Zn2Co3O8 (P6_3mc): finding the biaxial strain in the (0001) plane that gives the wanted density

This report tracks a search: we vary the biaxial strain in the (0001) plane for Zn2Co3O8 (P6_3mc) until its density reaches 5.715 g/cm³ within 0.005 g/cm³, calculating with PBEsol in Quantum ESPRESSO. We restrict the search to -1, -0.5, 0, +0.5 and +1 %, since the setup allows runs at these settings only.

We begin with a run at 0 %, which gives 5.740 g/cm³. The last run leaves the value too high. It is known that stretching a crystal usually lowers its density. Accordingly, the next run takes +0.5 %, giving 5.715 g/cm³. With 5.715 g/cm³ at +0.5 %, we reach the target after two runs.